The goal is a density of 6.20 g/cm³ for HfTi3Si4 (Pmn2_1), within 0.01 g/cm³. We vary the biaxial strain in the (001) plane and calculate with LDA in VASP. Calculations are available only at -1.5, -1, -0.5 and 0 %.

A first run at 0 % yields 6.11 g/cm³. The value so far is too low. Since stretching a crystal usually lowers its density, the next run uses -0.5 %. It gives 6.15 g/cm³.

Drawing a straight line through the last two results points to about -1.12 %. At the nearest setting, -1 %, the result is 6.20 g/cm³. The result lies within the tolerance. The search ends after three runs.